The question is which of 14 crystals that contain silicon has a Young's modulus of 43 GPa, within 9 GPa. I answer it by calculating the candidates one after another with PET-OMat-S in UPET.

I start from earlier calculations, which give the formation energy for every candidate:

| candidate | formation energy (eV/atom) |
|---|---|
| HfTiSi (P-62m) | −0.72 |
| LaCoAgSi2 (I-4m2) | −0.46 |
| TiCo6Si3Ge3 (P-6m2) | −0.45 |
| Si2Sn3 (R3m) | 0.17 |
| CoPdSiGe (Pmm2) | −0.29 |
| Pt2Ir2Si3Ge (Pm) | −0.64 |
| Si3Pb5C4 (Pm) | 0.83 |
| CrFe3Si4 (R3) | −0.44 |
| Co2NiRuSi8 (R3m) | −0.39 |
| Ti4Ni4Si3Ge (Pm) | −0.78 |
| Ta2Co4Si3Ge (Amm2) | −0.39 |
| Hf2CoNiSi2 (R3m) | −0.71 |
| Ni2RuSi6 (Immm) | −0.37 |
| Ta6Si2B (P-62m) | −0.50 |

Earlier results for crystals that contain silicon show that those with a higher formation energy mostly have a lower Young's modulus, and I used this to guide my choice. Starting with CoPdSiGe, I get 138 GPa for the Young's modulus. Since the result is too high, I moved to Si2Sn3, whose formation energy is higher at 0.17 eV/atom. The result is 64 GPa. The value is above the target. I therefore chose Si3Pb5C4, with its higher formation energy of 0.83 eV/atom, and got 38 GPa. This crystal is the one that matches the target of 43 GPa, so the search is complete.